### Adjusting biaxial strain in its plane to reach a target mean nearest-neighbour distance in GeSn3Se7S (single layer)

The aim is to find the biaxial strain in its plane at which the mean nearest-neighbour distance of GeSn3Se7S (single layer) reaches 2.6645 Å, within 0.0020 Å, using PBE calculations in VASP 6.6.1. The available settings are -1, 0, +1 and +2 %, and runs at settings in between are not possible.

The search begins at 0 %, which gives 2.6442 Å.

Our value at this stage is too low, and stretching a crystal usually moves its atoms apart. The next setting is therefore +1 %, with a result of 2.6545 Å.

Following a linear estimate from the last two results, the target lies near +2.0 %, so the next run is at +2 %. It gives 2.6649 Å.

That is close enough to 2.6645 Å, and the search stops after three runs.